The biaxial strain in the plane normal to [001] is sought at which Mg2Sn (Fm-3m) has a pressure of 0.6 GPa within 0.1 GPa. Each run is a PBEsol calculation in the unnamed plane-wave code. The choice of setting is restricted to -2, -1, -0.5, +1.5 and +2 %.

At -0.5 %, the first result is 0.3 GPa. The current value is too low. It is known that stretching a crystal lowers the pressure in it, so the search moves to -2 % and obtains 1.2 GPa. By a straight line through the last two results, the target lies at about -1.00 %. Run at the nearest setting, -1 %: 0.6 GPa. The target 0.6 GPa is met within the tolerance, which ends the search after three runs.